# The ionisation energy across films with (001) faces and the search for a chosen value

The question addressed here is which of 12 films with (001) faces has an ionisation energy of 4.841 eV, within 0.100 eV. The ionisation energy is calculated with LDA in GPAW for one candidate at a time. The geometries were not relaxed anew here, but taken from an earlier relaxation with PBE. Earlier calculations have already provided the band gap for every candidate, and these values are collected below.

```json
[
  {"candidate": "KSbS2(001)", "crystal structure": "C2/c", "film": "14.8 Å", "band gap (eV)": 1.31},
  {"candidate": "MgTi2O5(001)", "crystal structure": "Cmcm", "film": "15.2 Å", "band gap (eV)": 1.97},
  {"candidate": "HfO2(001)", "crystal structure": "P2_1/c", "film": "10.6 Å", "band gap (eV)": 3.98},
  {"candidate": "ScInN2(001)", "crystal structure": "–", "film": "9 Å, In at the surface", "band gap (eV)": 0.30},
  {"candidate": "ZnWO4(001)", "crystal structure": "P2/c", "film": "10.0 Å", "band gap (eV)": 3.11},
  {"candidate": "Si2SnO6(001)", "crystal structure": "C2/c", "film": "5.1 Å", "band gap (eV)": 1.73},
  {"candidate": "YNbO4(001)", "crystal structure": "P2/c", "film": "5.3 Å", "band gap (eV)": 3.78},
  {"candidate": "ZnP2(001)", "crystal structure": "P2_1/c", "film": "11.2 Å", "band gap (eV)": 0.32},
  {"candidate": "SnF2(001)", "crystal structure": "P4_12_12", "film": "10.6 Å", "band gap (eV)": 3.12},
  {"candidate": "ScAlN2(001)", "crystal structure": "–", "film": "9 Å, Al at the surface", "band gap (eV)": 0.44},
  {"candidate": "Rb5H4Cl(001)", "crystal structure": "I4/mmm", "film": "12.4 Å", "band gap (eV)": 2.54},
  {"candidate": "PbS(001)", "crystal structure": "rock salt", "film": "18.0 Å", "band gap (eV)": 0.97}
]
```

Among films with (001) faces, a larger band gap has mostly gone together with a higher ionisation energy in earlier results, which provides a guide for the search.

The search begins with HfO2(001), whose ionisation energy comes out as 7.550 eV. With the value too high, the next choice is KSbS2(001), which has a smaller band gap of 1.31 eV and gives 5.014 eV. A linear estimate from the two latest results gives a band gap of about 1.13 eV for the target, and PbS(001), which at 0.97 eV comes nearest among the remaining crystals, gives 4.781 eV. This crystal is therefore the one that was sought, and the search ends here.